Which of the crystals that contain magnesium has the wanted bulk modulus

Which of 13 crystals that contain magnesium has a bulk modulus of 69.0 GPa, within 4.0 GPa? The bulk modulus is calculated with PBEsol in VASP 6.6.1, one candidate at a time. The following table collects the formation energy of the candidates from earlier calculations.

| candidate | formation energy (eV/atom) |
|---|---|
| KMg4As2P (P4/mmm) | −0.621 |
| LaMg2Te3F (P-6m2) | −1.665 |
| Mg3CdTe4 (Pm) | −0.709 |
| MgCd3Se2S2 (Cm) | −0.757 |
| Mg4CdSe3S2 (I-4m2) | −1.153 |
| Mg5HgO6 (P-6m2) | −2.243 |
| Mg6TeSe3S2 (P3m1) | −1.191 |
| MgZn3CdS5 (R3m) | −0.871 |
| MgZnTe2O8 (P2) | −1.466 |
| NaNdMgHg (F-43m) | −0.127 |
| MgTiO3 (C2/m) | −3.019 |
| K4Mg4Sb3P (I4mm) | −0.594 |
| MgSiAs2 (P3m1) | −0.109 |

Within crystals that contain magnesium, the bulk modulus has mostly been lower where the formation energy is higher, according to earlier results. This rule, limited to crystals that contain magnesium, steers the choice of candidates.

First calculated is KMg4As2P, and the result is 29.1 GPa. Because this is too low, we try MgZnTe2O8, which has a lower formation energy (−1.466 eV/atom), and obtain 138.5 GPa. Joining the last two results by a straight line, the target falls at a formation energy of roughly −0.929 eV/atom. Among those left, MgZn3CdS5 with −0.871 eV/atom is nearest, and its result is 69.4 GPa. With this result the search is complete, and this is the crystal that was looked for.